This search looks for a crystal with a longitudinal speed of sound of 5.178 km/s, within 0.200 km/s, among 11 crystals of space group P-3m1. The longitudinal speed of sound is calculated with PET-OMat-S in UPET 0.3.1, one candidate at a time. The following table lists the mean atomic mass of the candidates, which is already known.

```
candidate	mean atomic mass (u)
GeSn2S3	67.70
YAl2SiGe	48.72
Hg2PdPt3Te6	154.87
ZrTaC2	74.05
TiNbCrN3	39.13
BaSrLi2Bi2	109.46
AlWN2	59.71
CoAgSn2	101.06
Co3B	46.90
TiMoSe2	75.44
NiWP2	76.12
```

For crystals of space group P-3m1, earlier results show a trend. Where the mean atomic mass is higher, the longitudinal speed of sound is mostly lower. The choice of candidates follows this trend.

1. The first calculation is for AlWN2. The longitudinal speed of sound is 7.368 km/s.
2. The result lies above the target. The search moves to a higher mean atomic mass. The next candidate is CoAgSn2, with 101.06 u. It yields 3.686 km/s.
3. From the two latest results, a linear estimate puts the target at a mean atomic mass of 84.30 u. The next candidate is NiWP2, whose mean atomic mass is 76.12 u. The calculation gives 5.820 km/s.

The search is complete, and it did not find the wanted crystal. Its mean atomic mass should fall between 76.12 u and 101.06 u, given the results and the rule used to choose candidates. No remaining candidate falls there. The closest result, 5.820 km/s, belongs to NiWP2. This took three runs in all.